Selection of a crystal with a target minimum direct gap from crystals that contain cadmium

The aim is to identify which of 11 crystals that contain cadmium has a minimum direct gap of 1.054 eV within 0.030 eV. Candidates are calculated one after another with B3LYP in PySCF 2.15.1. These calculations were performed on structures that had already been relaxed at the PBE level.

Before the search, the mean atomic mass of each candidate is already available, as shown in the following table.

| candidate | mean atomic mass (u) |
|---|---|
| Cd3HgTe4 (Pm) | 131.03 |
| In2CdSe4 (I-42m) | 93.99 |
| CdPbTeS (Pmmn) | 119.82 |
| Cd3HgSe4 (Pm) | 106.71 |
| Cd4SeS3 (P3m1) | 78.10 |
| Cd2SeS (P6_3mc) | 83.96 |
| CdSe (wurtzite) | 95.69 |
| CdTe (P3_121) | 120.00 |
| CdS (wurtzite) | 72.23 |
| CdSe (zinc blende) | 95.69 |
| Cd3SeS2 (P3m1) | 80.05 |

Earlier results for crystals that contain cadmium show that those with a higher mean atomic mass mostly have a smaller minimum direct gap. This is used to guide the choice of candidates.

The calculation of CdSe (wurtzite) is carried out first and gives 1.637 eV. This result is above the target, so a crystal with a higher mean atomic mass is taken next: CdTe, whose mean atomic mass is 120.00 u. It gives 1.036 eV. With this result inside the tolerance, the crystal is identified as the one sought, after two runs.